# Searching silicon vacancies in crystals that contain tin for a target defect formation energy

Among 8 silicon vacancies in crystals that contain tin, the search looks for a defect formation energy of 1.740 eV, within 0.070 eV. Each candidate receives its own calculation with PET-MAD-S 1.6 in UPET 0.3.1.

Earlier calculations provide the outward shift of the neighbours of every candidate. The table shows these values.

| candidate | crystal structure | defect | mean outward shift of neighbours (Å) |
|---|---|---|---|
| Si4Ge3Sn3 | R3m | Si vacancy (next to 3 Ge and 1 Sn), cell of 29 atoms | -0.294 |
| Si3Sn | Cmcm | Si vacancy (next to 2 Si and 2 Sn), cell of 31 atoms | -0.288 |
| Si2Ge3Sn | P3m1 | Si vacancy (site 2 of 2), cell of 23 atoms | -0.236 |
| Si6GeSnC6 | R3m | Si vacancy (site 3 of 6), cell of 41 atoms | 0.418 |
| Si4GeSn3 | P-43m | Si vacancy, cell of 31 atoms | -0.325 |
| Si5Sn | P-3m1 | Si vacancy (site 1 of 5), cell of 35 atoms | -0.180 |
| Si4Ge3Sn | P3m1 | Si vacancy (next to 4 Si), cell of 31 atoms | -0.559 |
| SiGe2Sn | P-4m2 | Si vacancy, cell of 31 atoms | -0.317 |

In earlier results for silicon vacancies in crystals that contain tin, the defect formation energy is mostly higher when the outward shift of the neighbours is larger. The candidates are chosen with this in mind. A calculation for the Si vacancy in Si2Ge3Sn, the first candidate, gives a defect formation energy of 2.621 eV. That is too high, so the next candidate has a smaller outward shift of the neighbours: the Si vacancy in Si4GeSn3, with an outward shift of the neighbours of -0.325 Å. It gives 1.712 eV. This crystal meets the target of 1.740 eV, so no further candidate follows.